Tuning the in-plane stress of GeSn (Cm) through the biaxial strain in the (001) plane

The target for GeSn (Cm) is an in-plane stress of −0.53 GPa, within 0.10 GPa. The setting to find is the biaxial strain in the (001) plane, and PBE calculations in SIESTA 5.4.2 are used for it. Calculations can be done at -1, -0.5, +0.5 and +1 % and at no other setting.

A first run at −1 % comes out at −1.00 GPa. So far the result is too low. We know that more stretching needs more tensile stress. That points to +0.5 %, which gives 0.53 GPa. Going by a straight line through the last two results, the target should be near −0.54 %. At −0.5 %, the nearest setting, we get −0.52 GPa. That is within the tolerance, so the search stops here.